A search over crystals that contain sulfur for a chosen value of band gap

Among 14 crystals that contain sulfur, we look for one with a band gap of 0.333 eV, within 0.070 eV. The band gap is calculated with PBEsol+D3(BJ) in GPAW for one candidate after another. Before these calculations, the structures were relaxed with a different method, r2SCAN.

Each candidate's mean atomic mass is already available. The table below collects these values.

| candidate | structure | mean atomic mass (u) |
|---|---|---|
| ZnCd5SeS5 | P31m | 72 |
| Mg6Te2Se3S | P3m1 | 56 |
| GaInS3 | P6_3/mmc | 56 |
| Cd6Te2Se3S | P3m1 | 100 |
| HgS | wurtzite | 116 |
| Zn3Ga3SbAs2S3 | Cm | 64 |
| Ga2SeS2 | Imm2 | 57 |
| Mg3Zn3Se4S2 | P-4m2 | 54 |
| ZnS | P6_3mc | 49 |
| Zn3Se2S | I-4m2 | 64 |
| HgS | zinc blende | 116 |
| GaCuHg2S4 | I-4 | 83 |
| ZnCd2HgSe2S2 | Aem2 | 89 |
| Ga2SeS | Pmn2_1 | 63 |

Among crystals that contain sulfur, a higher mean atomic mass has mostly gone together with a smaller band gap in earlier results, and this guides our choice.

1. The first candidate is Mg3Zn3Se4S2, and its band gap comes out as 1.841 eV.
2. The value lies above the target. Moving to a higher mean atomic mass, we calculate Cd6Te2Se3S, whose mean atomic mass is 100 u, and get 0.000 eV.
3. A linear estimate from the last two results points to a mean atomic mass of about 92 u. Of those left, ZnCd2HgSe2S2 is nearest at 89 u. It gives 0.331 eV.

This crystal meets the requirement, which completes the search.